Finding the strain along [110] under uniaxial stress that gives ZrNbPb2O6 (Fm-3m) a target mean nearest-neighbour distance

At which strain along [110] under uniaxial stress does the mean nearest-neighbour distance of ZrNbPb2O6 (Fm-3m) reach 2.1802 Å, within 0.0005 Å? We answer this with PET-OMAD-S calculations in UPET 0.3.1. The available settings are 0, +0.5, +1 and +1.5 %, and no others can be used for a run.

We begin with 0 %, which gives 2.1896 Å. The first run used a setting at one end of the range, and its value came out too high. That leaves only settings on one side, so the next run uses +1 %, which gives 2.1825 Å. From the last two runs, a straight line suggests +1.32 %. We take the nearest available setting, +1.5 %, and obtain 2.1804 Å. This matches the target of 2.1802 Å within the tolerance, so the search stops after three runs.

The following table summarises the runs discussed so far, from first to last.

```
strain (%)  mean nearest-neighbour distance (Å)
0                                        2.1896
1                                        2.1825
1.5                                      2.1804
```